**Search over biaxial strain in the (0001) plane for the volume per atom of Al3B3SbP2N3 (P31m)**

Al3B3SbP2N3 (P31m): vary biaxial strain in the (0001) plane until the volume per atom is 12.65 Å³ (tolerance 0.02 Å³). Calculated with r2SCAN using VASP 6.6.1. Runs are available only at -0.75, 0, +0.75 and +1.5 %.

First run at +0.75 % gives 12.49 Å³. The result is too low, and stretching a crystal usually gives it more volume. That points to +1.5 %, which was run next and gives 12.65 Å³. This is within the tolerance around the target of 12.65 Å³, so the search ends here after two runs.